The question: at which biaxial strain in the (100) plane does the mean nearest-neighbour distance of YScGa4N6 (Cm) reach 1.990 Å, within 0.001 Å? Calculations with PBEsol in VASP answer it. Runs are available only at -1.6, -0.8, 0, +0.8 and +1.6 %.

We begin at +0.8 %. The result is 1.986 Å. So far the value is too low. We know that stretching a crystal usually moves its atoms apart. The search therefore moves to +1.6 %. The result is 1.990 Å. The result is close enough to 1.990 Å. The search is complete after two runs.